Locating a desired Fermi velocity among crystals with the Heusler structure

This search covered 10 crystals with the Heusler structure and sought a Fermi velocity of 3.0 ×10⁵ m/s, within 0.2 ×10⁵ m/s. Each candidate was calculated individually with revPBE using FLEUR MaX-R8.1. The calculations were carried out on structures relaxed with PBEsol.

The previously known mean atomic mass of the candidates is tabulated below.

| candidate | mean atomic mass (u) |
|---|---|
| LuTlCu2 | 126.61 |
| TiZn2Pd | 71.26 |
| TaNbMo2 | 116.44 |
| MnCo2Ge | 61.36 |
| LaMgAg2 | 94.74 |
| MnGaCo2 | 60.63 |
| NbWMo2 | 117.16 |
| FeCo2Ge | 61.59 |
| MnCo2Sb | 73.64 |
| Al2RhOs | 86.78 |

Earlier results for crystals with the Heusler structure showed that those with a higher mean atomic mass mostly had a higher Fermi velocity. This trend guided the choice of candidates.

1. The search started with MnCo2Sb and obtained 5.0 ×10⁵ m/s.
2. The result exceeded the target, so a candidate with a lower mean atomic mass was calculated next. For MnGaCo2, with 60.63 u, the result was 2.0 ×10⁵ m/s.
3. A straight line through the last two results placed the target at a mean atomic mass of about 64.97 u. Of the remaining candidates, FeCo2Ge came closest, with 61.59 u, and gave 2.9 ×10⁵ m/s.

This crystal was therefore identified as the one sought, and the search ended after three runs.